**A step-by-step search among crystals of space group Cm for a target Young's modulus**

The target is a Young's modulus of 316 GPa, with a tolerance of 2 GPa. There are 12 crystals of space group Cm to choose from. We calculate them one at a time, with GFN1-xTB in tblite. Earlier calculations give the volume per atom of each candidate. The table below lists these values.

```
candidate    volume per atom (Å³)
Ge13Sn                      24.84
ScGa5N6                     12.34
GaInP2                      24.04
In4AsP3                     26.92
Al3Ga2InP6                  22.39
AlGa3InAsP4                 22.82
Al4As3P                     21.54
Al6As5P                     21.58
SiGe9Sn2                    25.22
B4AsP3                      12.26
SiGe2Sn3                    27.87
Si7GeSn4                    25.29
```

Here is a useful pattern from earlier results. Among crystals of space group Cm, the Young's modulus is mostly lower when the volume per atom is larger. This guides the search. Our first choice is Si7GeSn4. For it we obtain 74 GPa. The result is below what we want. We turn to B4AsP3, which has a smaller volume per atom of 12.26 Å³. Its calculation gives 316 GPa. This crystal is the one we wanted. The search ends after two runs.